The aim is to identify which of 8 crystals that contain carbon has an elastic constant C11 of 330 GPa, to within 10 GPa. The elastic constant C11 is calculated with PBE in GPAW, one candidate at a time. For each candidate, the formation energy has been determined in previous calculations, as summarised in the table below.

```
candidate        formation energy (eV/atom)
Mn3AlC (Pm-3m)                        -0.21
ZrNbC2 (P4/mmm)                       -0.78
SnC (wurtzite)                         0.74
Si6SnC (R3m)                           0.28
Ta4C3N (Pm-3m)                        -0.71
MoSiC2 (P-4m2)                         0.40
Si5GeSnC5 (R3)                         0.12
CO2 (P4_12_12)                        -0.83
```

The choice of candidates draws on earlier results for crystals that contain carbon, which indicate that a higher formation energy mostly goes together with a lower elastic constant C11.

For Ta4C3N, the first crystal considered, the elastic constant C11 comes out as 757 GPa.

Since the result exceeds the target, the next candidate is chosen with a higher formation energy. This is SnC, with a formation energy of 0.74 eV/atom, and its calculation yields 255 GPa.

A linear estimate from the last two results puts the target near a formation energy of 0.52 eV/atom. The closest remaining candidate is MoSiC2 (0.40 eV/atom), which yields 321 GPa.

The deviation from the target lies within the tolerance. This crystal is accordingly the one sought, found after three runs.